Setting the biaxial strain in the (010) plane to obtain a given volume per atom for GaIn3Sb2As2 (Cm)

Using r2SCAN in GPAW, we determine the biaxial strain in the (010) plane at which GaIn3Sb2As2 (Cm) attains a volume per atom of 29.86 Å³, to within 0.09 Å³. We compute this quantity only at -1.2, 0, +1.2 and +2.4 %.

Starting at -1.2 %, we obtain a value of 29.58 Å³.

So far the value is too low. The known trend that stretching a crystal usually gives it more volume points toward 0 %, and the run there produces 30.03 Å³. The results for -1.2 % and 0 % enclose the target of 29.86 Å³, but the available settings do not allow a closer approach. The nearest result comes from 0 % and equals 30.03 Å³. Linear interpolation gives an estimate of about -0.5 % for the target.